## Which of the crystals that contain oxygen has the bulk modulus we are after?

This example shows how to search 13 crystals that contain oxygen for a bulk modulus of 62 GPa, to within 5 GPa, by calculating the bulk modulus of one candidate at a time with SevenNet-l3i5+D3(BJ) in SevenNet. Before we begin, it helps to look at the formation energy of each candidate, known from earlier calculations.

| candidate | structure | formation energy (eV/atom) |
|---|---|---|
| SrSnO2 | P2_1/c | −2.117 |
| Ba2Sr3Ta2Nb2O15 | P3m1 | −3.008 |
| HfTiPb2O6 | Fm-3m | −2.482 |
| LaTaSn2O6 | C2/m | −2.350 |
| NaLiNbSbO6 | R3 | −2.087 |
| SnSiO3 | Cm | −2.025 |
| Na2PbO2 | P2_12_12_1 | −1.342 |
| BaZrO3 | I4/mcm | −3.320 |
| ZnSn2O3 | Cmm2 | −1.233 |
| ScIn3O6 | R-3 | −2.126 |
| LiTaO3 | R3c | −2.756 |
| Cs2ZnCdO3 | Pc | −1.198 |
| LuYO3 | P3m1 | −3.647 |

We can use earlier results for crystals that contain oxygen here: those with a higher formation energy mostly have a lower bulk modulus, so this guides the choice. The search starts with LuYO3, for which we obtain 148 GPa. Too high. Following the rule of thumb, we move to a higher formation energy and try LaTaSn2O6 (−2.350 eV/atom), which gives 91 GPa. The result is above the target, so the next candidate should have a higher formation energy. We choose SnSiO3, with −2.025 eV/atom, and get 64 GPa. This is close enough, so this crystal is our answer after three runs.